Among 11 crystals of space group I-4m2, I looked for one with a formation energy of −2.8035 eV/atom, give or take 0.1000 eV/atom. Each candidate was calculated separately with SevenNet-0 in SevenNet. From earlier calculations we already know the mean nearest-neighbour distance of every candidate:

| candidate | mean nearest-neighbour distance (Å) |
|---|---|
| BaMnCoAs2 | 2.575 |
| GeSb2Te4 | 3.028 |
| ZrVNiSi2 | 2.468 |
| ZrHfSiGeO8 | 1.776 |
| GaIn2As2P | 2.547 |
| LaTaSi2O8 | 1.754 |
| Zn3Te2Se | 2.595 |
| MgGaCd | 2.885 |
| HfVNiSi2 | 2.457 |
| ScAgSO | 2.355 |
| TaNbB2O8 | 1.578 |

What helps here is that, in earlier results for crystals of space group I-4m2, a larger mean nearest-neighbour distance has mostly come with a higher formation energy. So the mean nearest-neighbour distance can guide which one to check. First up: BaMnCoAs2, with a formation energy of −0.6215 eV/atom. Since the result is above the target, I picked a crystal with a smaller mean nearest-neighbour distance, LaTaSi2O8 with 1.754 Å, and got −2.8685 eV/atom. It's within the tolerance, so this is the one. Total: two runs.